**The density of MnCoRhGe (F-43m) as a function of strain along [111] under uniaxial stress**

At what strain along [111] under uniaxial stress is the density of MnCoRhGe (F-43m) equal to 9.89 g/cm³, within 0.01 g/cm³? We settle this with LDA calculations in the unnamed plane-wave code. Calculations can be done at -2, -1, 0, +1 and +2 % and at no other settings.

A first run at -1 % comes out at 9.94 g/cm³. We are too high at the moment. Recall that stretching a crystal usually lowers its density. Following that, we try +1 % next, which gives 9.85 g/cm³. The last two runs, joined by a straight line, point to roughly +0.1 %. We take 0 %, the nearest option, which gives 9.89 g/cm³. This lands close enough to 9.89 g/cm³, and we stop.

The table below lists all the runs described above, in the order they were made.

| strain (%) | density (g/cm³) |
|---|---|
| -1 | 9.94 |
| 1 | 9.85 |
| 0 | 9.89 |